### Screening the effective electron mass of crystals of 5 elements

Among 13 crystals of 5 elements, we seek one whose effective electron mass is 0.245 mₑ within 0.020 mₑ, calculating candidates one by one with PBEsol in Quantum ESPRESSO. For each candidate, the band gap is known from earlier calculations and appears in the following table.

```json
[
  {"candidate": "Zn3AlGa2In3O12 (Cm)", "band gap (eV)": 1.399},
  {"candidate": "Al3Ga2InAs3P3 (P1)", "band gap (eV)": 1.040},
  {"candidate": "SrHfTiPbO6 (Pmmm)", "band gap (eV)": 2.279},
  {"candidate": "ScZn2GaIn2O8 (Pm)", "band gap (eV)": 1.605},
  {"candidate": "ZrCdAu6Se4S2 (P1)", "band gap (eV)": 0.366},
  {"candidate": "Hf2TiSnPb4O12 (I4mm)", "band gap (eV)": 2.343},
  {"candidate": "NaZnSiHO4 (P2_12_12_1)", "band gap (eV)": 3.495},
  {"candidate": "KBaGeO3F (P-6m2)", "band gap (eV)": 2.877},
  {"candidate": "MgGa2In2CdO8 (Cm)", "band gap (eV)": 1.340},
  {"candidate": "ZrHf2Si2GeN8 (C2)", "band gap (eV)": 1.680},
  {"candidate": "YTaSiGeO8 (I-4m2)", "band gap (eV)": 3.541},
  {"candidate": "BaSrZrTiO6 (P4/n)", "band gap (eV)": 2.465},
  {"candidate": "YSc4Al2InN8 (Pm)", "band gap (eV)": 0.705}
]
```

Within crystals of 5 elements, those with a larger band gap have mostly shown a larger effective electron mass in earlier results, and the selection follows this rule.

1. First, Al3Ga2InAs3P3 is calculated, giving an effective electron mass of 0.109 mₑ.
2. The value is too low, which points to a larger band gap. The next candidate, Zn3AlGa2In3O12 at 1.399 eV, gives 0.213 mₑ.
3. The last two results, taken along a straight line, suggest a band gap of roughly 1.509 eV. Among the candidates left, ScZn2GaIn2O8 with 1.605 eV is the closest match and gives 0.244 mₑ.

ScZn2GaIn2O8 meets the target with 0.244 mₑ, after three runs.